Calculations with PBEsol in VASP are used to find the biaxial strain in the (110) plane that brings the volume per atom of HfN (rock salt) to 10.97 Å³ within 0.03 Å³. Calculations are available only at the following settings: -3.6, -2.4, -1.2 and 0 %.

The starting point is −1.2 %. The result there is 11.15 Å³. With the result too high, the next setting is chosen on the side indicated by physics: stretching a crystal usually gives it more volume. The run at −2.4 % returns 10.98 Å³. This meets the tolerance, and the search is complete after two runs.